## Crystals that contain cadmium: identification of a crystal with a specified mean nearest-neighbour distance

Target: a mean nearest-neighbour distance of 2.58 Å within 0.02 Å, among 12 crystals that contain cadmium. Each candidate was calculated individually with WC using SIESTA. The mean atomic mass of each candidate, known beforehand, is listed below.

| candidate | structure | mean atomic mass (u) |
|---|---|---|
| Al8Cd2NiPt | P2/m | 58 |
| Zn5CdTe3Se3 | P3m1 | 88 |
| Zn4CdCuO6 | R3 | 44 |
| CaCd2 | Imma | 88 |
| Mg2Zn3CdSe6 | P3m1 | 69 |
| ScCdS2Cl | P2/m | 51 |
| ZnCdSiO4 | Imma | 39 |
| MgCd3Sn2O6 | P3m1 | 58 |
| Zn3CdS4 | Cm | 55 |
| CdSiAs2 | I-42d | 73 |
| Cd4TeSeS2 | Pm | 90 |
| HfCd2SnO6 | R3 | 62 |

Earlier results for crystals that contain cadmium show that those with a higher mean atomic mass mostly have a larger mean nearest-neighbour distance. This trend guided the choice of candidates. The first candidate is Al8Cd2NiPt, with a mean nearest-neighbour distance of 2.48 Å. The result is too low. The next candidate, HfCd2SnO6, has a higher mean atomic mass (62 u) and gives 2.11 Å. Against the rule of thumb, HfCd2SnO6 lies further from the target. Other factors than the mean atomic mass evidently matter. The search continues. To raise the result, a candidate with a higher mean atomic mass was selected: Zn5CdTe3Se3, with 88 u. It gives 2.55 Å. A straight line through the last two points reaches the target at a mean atomic mass of about 90 u. Among the candidates not yet calculated, Cd4TeSeS2 (90 u) is closest and yields 2.58 Å. This crystal is the one sought, and the search ends after four runs.